Tuning the strain normal to the plane of Ni2PtIrSi4 (Pm) by biaxial strain in the (100) plane

A series of MACE-MPA-0 calculations in MACE was undertaken to establish the biaxial strain in the (100) plane at which the strain normal to the plane of Ni2PtIrSi4 (Pm) lies within 0.20 % of 1.40 %. The runs are restricted to -2, -1, +1 and +2 %, and no other settings are available.

The initial run was made at -1 % and produced 0.97 %.

The value obtained so far is too low. Since a crystal that is stretched in a plane usually gets thinner across it, the next run was made at -2 %, which gives 2.04 %.

The available settings do not permit a result within the tolerance. The results for -2 % and -1 %, which are adjacent, bracket the target of 1.40 % without either falling inside the tolerance. The setting -1 % comes nearest, with 0.97 %, and linear interpolation gives an estimate of about -1.4 % for the target.